I want the biaxial strain in the (010) plane that brings the mean nearest-neighbour distance of TiWAs2 (Imm2) to 2.571 Å, within 0.001 Å, and I find it through optB88-vdW calculations in CP2K. Only the following settings can be used for a run: -1, -0.5, 0, +0.5 and +1 %.

My first run is at −1 % and gives 2.567 Å.

So far the result has been too low. Stretching a crystal usually moves its atoms apart, which is why I chose −0.5 % for the next run. The result was 2.571 Å.

This result is close enough to the target of 2.571 Å, and I end the search after two runs.